Goal: a shear modulus of 23 GPa, within 2 GPa, among 15 crystals that contain indium. The shear modulus comes from PET-OMat-S calculations in UPET 0.3.1, one candidate at a time. The mean nearest-neighbour distance of each candidate is known from earlier calculations and is listed below.

| candidate | structure | mean nearest-neighbour distance (Å) |
|---|---|---|
| Al2In2As3P | Pmm2 | 2.50 |
| InAgAu2Sn4 | P2/m | 2.86 |
| Ga2InBSb4 | Pmm2 | 2.60 |
| InNiPdSb | Pmn2_1 | 2.62 |
| Al3In3P2N4 | Cm | 2.07 |
| ScIn3O6 | R3 | 2.13 |
| In5AsP3N | Cc | 2.44 |
| Al3Ga4InSb8 | Pm | 2.70 |
| AlGaInP3 | Cm | 2.41 |
| AlIn2SbAs2 | Imm2 | 2.64 |
| Cr3In2Fe3 | P-6m2 | 2.47 |
| Cs7K5In2As6 | Pm | 3.17 |
| AlGa2In9N12 | P31m | 2.08 |
| In2Ni3Cu3Sb2 | Pmm2 | 2.52 |
| Al2Ga3In3Sb8 | P3m1 | 2.74 |

Earlier results for crystals that contain indium show that those with a larger mean nearest-neighbour distance mostly have a lower shear modulus. This guides the choice of the next candidate. Al2In2As3P is calculated first and gives 33 GPa. Since the value is too high, a larger mean nearest-neighbour distance is needed. AlIn2SbAs2 has 2.64 Å and gives 26 GPa. A straight line through the last two results puts the target at a mean nearest-neighbour distance of about 2.70 Å. Of those left, Al3Ga4InSb8 comes nearest (2.70 Å). It gives 26 GPa. Above target. The next choice is Al2Ga3In3Sb8, with a larger mean nearest-neighbour distance of 2.74 Å, giving 22 GPa. The search is complete after four runs, since this crystal is the one that was looked for.